Aim of this experiment: find the pressure that brings the volume per atom of MgO (rock salt) to 9.435 Å³ (tolerance 0.020 Å³). Method: rigid-ion Morse, as implemented in LAMMPS. In this protocol, the allowed settings are fixed to 0, 1.5, 3 and 6 GPa. Intermediate settings cannot be run.

The first run, at 0 GPa, gives 9.530 Å³.

Known from physics: pressure lowers the volume per atom. With the current value too high, the search moves to 1.5 GPa and obtains 9.447 Å³. The target is reached within the tolerance after two runs, and the search is complete.